## Finding a crystal with a given electron affinity among sheets that contain chlorine

We search 13 sheets that contain chlorine for one with an electron affinity of 4.612 eV, within 0.100 eV, computing candidates one by one with PBE+D3(BJ) in the unnamed plane-wave code. For each candidate, the mean nearest-neighbour distance from earlier calculations is as follows.

| candidate | form | mean nearest-neighbour distance (Å) |
|---|---|---|
| CuCl2 | single layer | 2.284 |
| AlCl3 | 4 layers | 2.331 |
| CdCl2 | 3 layers | 2.492 |
| Zr2TiSnN4Cl4 | 2 layers | 2.202 |
| GaTeCl | 2 layers | 2.351 |
| NaNbCl6 | 2 layers | 2.416 |
| MgCl2 | single layer | 2.508 |
| PdPtCl4 | 2 layers | 2.312 |
| LuYCl6 | 4 layers | 2.601 |
| NiCl2 | single layer | 2.389 |
| MgCdCl4 | 5 layers | 2.542 |
| LiBiBr2Cl2 | 5 layers | 2.676 |
| Re3Se4Cl | 2 layers | 2.480 |

Earlier results for sheets that contain chlorine show that those with a larger mean nearest-neighbour distance mostly have a smaller electron affinity. This guides the choice of candidates.

We start with MgCdCl4, which gives 3.880 eV. Too low. Moving to a smaller mean nearest-neighbour distance, we try Re3Se4Cl (2.480 Å) and get 5.155 eV. The linear estimate from the last two results is a mean nearest-neighbour distance of about 2.506 Å. MgCl2, with 2.508 Å, is nearest among those left and gives 2.166 eV. Below target, so we choose a smaller mean nearest-neighbour distance. CdCl2 (2.492 Å) gives 4.627 eV. This crystal is the one sought, so the search ends after four runs.